Here we search for the biaxial strain in the (11-20) plane that gives Mg2Ni (P6_222) a mean nearest-neighbour distance of 2.652 Å, with a tolerance of 0.001 Å, by running MACE-MPA-0 calculations in MACE. Runs are available at -1, -0.5, 0, +0.5 and +1 % and at no other settings.

The first run, at 0 %, gives 2.650 Å.

The result is too low, and stretching a crystal usually moves its atoms apart. Following that, we choose +1 % for the next run and obtain 2.655 Å.

Drawing a straight line through the last two results, we expect the target near +0.40 %. We run at +0.5 %, the closest setting we can use, and get 2.652 Å.

We are now close enough to the target of 2.652 Å, and the search is complete after three runs.